# Control of the maximum zone-centre phonon frequency without LO shift of GeO2 (rutile) through the biaxial strain in the (100) plane

At what biaxial strain in the (100) plane does the maximum zone-centre phonon frequency without LO shift of GeO2 (rutile) come to 791.06 cm⁻¹, within 2.00 cm⁻¹? Calculations with PBE in GPAW provide the answer. I could run the calculations only at the following settings: 0, +0.8, +1.6 and +2.4 %.

At 0 %, the first calculation yielded 803.32 cm⁻¹. At the extreme setting used first, the result came out too high. This left settings on one side only, and the following run, at +1.6 %, gave 784.79 cm⁻¹. According to a linear estimate, the target lies at about +1.06 %. The run at +0.8 %, as close to this as the settings allow, gave 794.53 cm⁻¹. This search found no suitable setting. For the neighbouring settings +0.8 % and +1.6 %, the results lie on either side of 791.06 cm⁻¹, each outside the tolerance. I take +0.8 %, at 794.53 cm⁻¹, as the closest, and linear interpolation suggests about +1.09 %.

I list the runs here in the order in which they were performed.

| strain (%) | max. phonon at Γ, no LO shift (cm⁻¹) |
|---|---|
| 0 | 803.32 |
| 1.6 | 784.79 |
| 0.8 | 794.53 |